**A target ionisation energy among films with (001) faces that contain oxygen**

We look for a crystal among 14 films with (001) faces that contain oxygen whose ionisation energy is 5.65 eV, to within 0.08 eV. Candidates are calculated one by one with LDA in SIESTA 5.4.2. The atomic positions and cell shapes were taken from a prior relaxation with PBE. We already have the band gap of every candidate from earlier calculations. These values are:

| candidate | crystal structure | film | band gap (eV) |
|---|---|---|---|
| Al4SiO8(001) | C2/m | 22.3 Å | 2.47 |
| FeSiO3(001) | C2/c | 5.0 Å | 0.30 |
| CaSnO3(001) | Pnma | 8.4 Å | 1.13 |
| HfGeO4(001) | I4_1/a | 5.3 Å | 3.11 |
| HfCdO3(001) | C2/m | 14.1 Å | 2.46 |
| GeO2(001) | rutile | 4.4 Å | 0.31 |
| Ga2Ge2O7(001) | C2/c | 9.3 Å | 2.64 |
| YNbO4(001) | P2/c | 10.6 Å | 3.40 |
| SrMoO4(001) | I4_1/a | 12.2 Å | 3.48 |
| Ba2MnO3(001) | C2/c | 19.0 Å | 0.56 |
| ScAlO3(001) | Pnma | 7.5 Å | 3.57 |
| ZrSO(001) | P2_13 | 5.7 Å | 2.20 |
| Ag2SO4(001) | Fddd | 12.3 Å | 1.29 |
| NbNO(001) | P2_1/c | 10.3 Å | 1.53 |

Among films with (001) faces that contain oxygen, a larger band gap has mostly gone with a higher ionisation energy in earlier results. We use this to pick the next candidate.

We start with YNbO4(001). Its ionisation energy is 7.37 eV. The result lies above the target, so the search moves to a smaller band gap. ZrSO(001), at 2.20 eV, gives 5.69 eV. The search therefore ends with this crystal.